A formation energy of 0.6905 eV/atom, within 0.0900 eV/atom, is the target of this search among 10 crystals that contain carbon. For each candidate, the formation energy is obtained from a separate PET-OMAD-S calculation in UPET. For each candidate, the volume per atom obtained in earlier calculations is shown below.

\begin{tabular}{lr}
\hline
candidate & volume per atom (Å³) \\
\hline
SiSnC (P3m1) & 17.894 \\
Ta2Nb3C5 (Amm2) & 11.322 \\
HfVMoC2 (R3m) & 11.777 \\
Hf3C2N (Immm) & 11.954 \\
GeSn2C5 (Pmm2) & 14.618 \\
GePb5C4 (P3m1) & 20.532 \\
V2W2BC3 (Cm) & 9.320 \\
TaSi3SnC3 (P3m1) & 13.706 \\
ZrWC2 (R-3m) & 11.274 \\
Zr6CN5 (C2/m) & 11.943 \\
\hline
\end{tabular}

Earlier results for crystals that contain carbon show that those with a larger volume per atom mostly have a higher formation energy. This is used to guide the choice of candidates.

A first calculation is made for TaSi3SnC3, yielding 0.3548 eV/atom. A larger volume per atom is sought in the next candidate because the last result lies below the target. This leads to GeSn2C5, with 14.618 Å³, which gives 0.7214 eV/atom. The search ends here, since this crystal reaches the target of 0.6905 eV/atom within the tolerance after two runs.